At which biaxial strain in the (001) plane does the minimum direct gap of Mg2SiO4 (spinel) come to 5.02 eV, to within 0.02 eV? We answer this question with PBEsol calculations in VASP. The search is restricted to the settings at which runs can be performed, namely -1.6, -0.8, 0, +0.8 and +1.6 %.

We begin at -1.6 %, which yields 5.10 eV. The first run was made at the extreme setting, and the value obtained is too high. Only settings on one side remain, so -0.8 % is taken next. It gives 5.02 eV. The result is within the tolerance, so the target of 5.02 eV is met and no further runs are needed.